Question: which of 10 crystals that contain platinum has a volume per atom of 15.717 Å³, within 0.400 Å³? We calculate the volume per atom with PBEsol in VASP, one candidate at a time.

The table lists the known mean atomic mass of each candidate.

| candidate | structure | mean atomic mass (u) |
|---|---|---|
| Ti2PdPtSi4 | Pm | 63.70 |
| CuPtMo6 | Pm-3 | 104.29 |
| Al4NiPtRu2 | P4/mmm | 70.48 |
| Pt3SnTe8 | P2/m | 143.73 |
| La2ZnPtGe2 | P-6m2 | 113.92 |
| HgPtSn | half-Heusler | 171.46 |
| Al4PtRh2Ru | P4mm | 76.24 |
| TiMnAlPt | F-43m | 81.22 |
| TiAl3NiPt | Amm2 | 63.76 |
| Ga2Pt | P4/mmm | 111.51 |

Earlier results on crystals that contain platinum link the two properties. Where the mean atomic mass is higher, the volume per atom is mostly larger as well, and this guides which candidate to try.

We start with CuPtMo6, which gives 14.830 Å³. The result is below the target, so we move to a higher mean atomic mass. La2ZnPtGe2 has 113.92 u and gives 22.563 Å³. Linear estimate from the last two results: a mean atomic mass of about 105.39 u. The closest remaining candidate is Ga2Pt (111.51 u). Result: 17.668 Å³. After three runs, the search ends without a match. The rule behind the search, together with the results, puts the mean atomic mass of the wanted crystal between 104.29 u and 111.51 u, and no candidate we have not yet tried lies in that interval. The nearest result was for CuPtMo6, with 14.830 Å³.